## Screening crystals of space group P-6m2 that contain cadmium by elastic constant C13

Goal: find which of 11 crystals of space group P-6m2 that contain cadmium has an elastic constant C13 of 55 GPa, within 2 GPa. We calculate the elastic constant C13 one candidate at a time with PET-MAD-S 1.6 in UPET 0.3.1. Below is the volume per atom per candidate, as found in earlier calculations.

```
candidate  volume per atom (Å³)
K2ZnCdP2                  26.01
In3Cd2Ag3                 20.78
CdCuPF                    17.41
K2ZnCdBi2                 34.70
SrCdSi                    26.82
K2ZnCdSb2                 32.78
Zr4CdGeC2                 17.46
ZnCdSi                    18.80
MgCdSe2                   26.14
Al3Cd                     17.57
ZnCdPF                    18.49
```

For crystals of space group P-6m2 that contain cadmium, past results show volume per atom and elastic constant C13 mostly moving in opposite directions: a larger volume per atom, a lower elastic constant C13. That steers the search. Starting with K2ZnCdSb2: 10 GPa. Below target. Next is Al3Cd, with a smaller volume per atom (17.57 Å³). Result: 55 GPa. So this crystal is the one the search was after. Done after two runs.